### Finding a chosen band gap in one of the crystals of four elements

The task is to find a crystal with a band gap of 3.55 eV, within 0.10 eV, among 12 crystals of four elements. Calculations run one by one with PBE0 in VASP 6.6.1. The crystal structures were relaxed beforehand with PBEsol. The table lists the mean atomic mass of all candidates, known beforehand.

```json
[
  {"candidate": "MgZnCd2S4 (Cm)", "mean atomic mass (u)": 55},
  {"candidate": "Zr2HfTiO8 (I-42m)", "mean atomic mass (u)": 45},
  {"candidate": "CaTi4P6O24 (R-3)", "mean atomic mass (u)": 23},
  {"candidate": "Ba2TiPbO6 (P4mm)", "mean atomic mass (u)": 63},
  {"candidate": "V2InTlO6 (R3)", "mean atomic mass (u)": 52},
  {"candidate": "RbK2BiI6 (Fm-3m)", "mean atomic mass (u)": 113},
  {"candidate": "Mg4Te2SeS (Amm2)", "mean atomic mass (u)": 58},
  {"candidate": "SrC2S2N2 (C2/c)", "mean atomic mass (u)": 29},
  {"candidate": "Rb2Sn2BrCl5 (Cmmm)", "mean atomic mass (u)": 67},
  {"candidate": "NbPb2SbO6 (Amm2)", "mean atomic mass (u)": 73},
  {"candidate": "Na2NbPO6 (R32)", "mean atomic mass (u)": 27},
  {"candidate": "TiSnPb2O6 (Pmm2)", "mean atomic mass (u)": 68}
]
```

The search relies on earlier results for crystals of four elements. In these, the band gap is mostly smaller where the mean atomic mass is higher. CaTi4P6O24 is calculated first. It gives 5.33 eV. That is too high. Next comes a crystal with a higher mean atomic mass: Ba2TiPbO6, at 63 u. It gives 3.15 eV. The two latest results on a straight line point to a mean atomic mass near 56 u. Of the remaining crystals, MgZnCd2S4 is closest, with 55 u. It gives 3.51 eV. This is the crystal that was looked for. The search ends here.